Searching crystals of space group P3m1 for a target density

Here 9 crystals of space group P3m1 are checked one at a time for a density of 15.194 g/cm³, to within 0.100 g/cm³, using r2SCAN in VASP 6.6.1.

The table below gives the mean atomic mass of each candidate, which is known beforehand.

| candidate | mean atomic mass (u) |
|---|---|
| In5Ni2Ag2Bi | 111.62 |
| Ti2AlPt | 79.45 |
| Zn2CdHg3Te6 | 134.21 |
| Pb2SbCl | 142.90 |
| LuSc3Os8 | 152.64 |
| Zr2Ge3Pb4C3 | 105.43 |
| GeSnC | 67.78 |
| ZnPb3Se2S2 | 113.63 |
| AlIn3PN3 | 55.55 |

The choice is guided by earlier results for crystals of space group P3m1. There, crystals with a higher mean atomic mass mostly had a higher density.

1. We start with Zn2CdHg3Te6 and get 6.720 g/cm³.
2. That is below the target. A crystal with a higher mean atomic mass should help, so LuSc3Os8 (152.64 u) is next, giving 15.138 g/cm³.

This is the one. No further candidates are needed.